## Finding a crystal with a wanted change in volume per atom among platinum-doped crystals

Target: a change in volume per atom of 4.508 %, within 0.100 %, among 11 platinum-doped crystals. Candidates are computed one by one using SevenNet-l3i5 in SevenNet.

The table lists the distance to the site's neighbours of each candidate, taken from earlier calculations.

```
candidate,crystal structure,defect,mean distance to neighbours (Å)
CuBi2,I4/mcm,"Pt-doped, cell of 24 atoms",2.96
CoNi3Si4,R3,"Pt-doped, cell of 32 atoms",2.53
Al5Ni2,P6_3/mmc,"Pt-doped, cell of 28 atoms",2.56
Co3RuSi3Ge,R3,"Pt-doped, cell of 32 atoms",2.65
LaRu2,cubic Laves,"Pt-doped, cell of 24 atoms",2.86
K2LiAlH6,R-3m,"Pt-doped, cell of 40 atoms",1.70
Ni2Si3,P6_3/mmc,"Pt-doped, cell of 30 atoms",2.50
CoNi4Ru3,P2/m,"Pt-doped, cell of 32 atoms",2.64
CoSi2,fluorite,"Pt-doped, cell of 24 atoms",2.53
Nb,bcc,"Pt-doped, cell of 32 atoms",2.83
VFeB2,Amm2,"Pt-doped, cell of 28 atoms",2.28
```

Earlier results show that, for platinum-doped crystals, the change in volume per atom is mostly smaller when the distance to the site's neighbours is larger. This guides which candidate comes next.

Starting with Pt-doped Nb, the change in volume per atom comes out as -0.301 %.

Too low. Next is Pt-doped K2LiAlH6, with the smaller distance to the site's neighbours of 1.70 Å, giving 4.520 %.

That is within tolerance. This crystal is the one looked for, and the search ends.